### BaSrTi2O6 (P4mm): finding the biaxial strain in the (001) plane that gives the wanted band gap

Here we look for a biaxial strain in the (001) plane that brings the band gap of BaSrTi2O6 (P4mm) to 1.854 eV. The tolerance is 0.010 eV. The runs use PBEsol in VASP. The calculations can be done at -1.5, 0, +1.5 and +3 %. No other settings are available.

At 0 %, the first run gives 1.815 eV. Too low. We do not yet know which way the setting should move. A second run at +1.5 % gives 1.746 eV. Using a straight line through the last two runs, we expect the target near −0.8 %. The closest setting is −1.5 %, and it gives 1.854 eV. That falls within the tolerance. We are done after three runs.